# Determination of the thickness of a film with (001) faces that sets the minimum direct gap of InCl (Cmcm)

The task is to find the thickness of a film with (001) faces at which the minimum direct gap of InCl (Cmcm) reaches 1.824 eV, within 0.030 eV. This is determined by calculations with r2SCAN in the unnamed code. Calculations are available only at the following settings: 6.8, 11.3, 15.8 and 20.3 Å.

At 6.8 Å, the calculated value is 2.418 eV.

The first run used a setting at one end of the range, and its result was too high. Only settings on one side of it remain, so 11.3 Å is run next. It gives 2.130 eV.

The change was in the right direction but too small. A run further on, at 15.8 Å, yields 1.937 eV.

The last step went in the right direction but not far enough, so the next run is at 20.3 Å. It gives 1.819 eV.

This is within the tolerance, and the search ends.